Using PBEsol in VASP 6.6.1, we look for the biaxial strain in the (001) plane that brings the in-plane stress of GaIn3AsP3 (Pmm2) to -1.057 GPa, allowing a tolerance of 0.200 GPa. No settings other than -2.4, -1.2, +1.2 and +2.4 % were considered in the runs.

The search opens with a run at +1.2 %, which gives 1.077 GPa. The current value is too high, and the physics offers a clear guide here: more stretching needs more tensile stress. Following this, the search turns to -1.2 %, where the value is -1.173 GPa. This meets the target of -1.057 GPa within the tolerance, which concludes the search after two runs. Between the calculated points, exactly -1.057 GPa corresponds to roughly -1.08 %.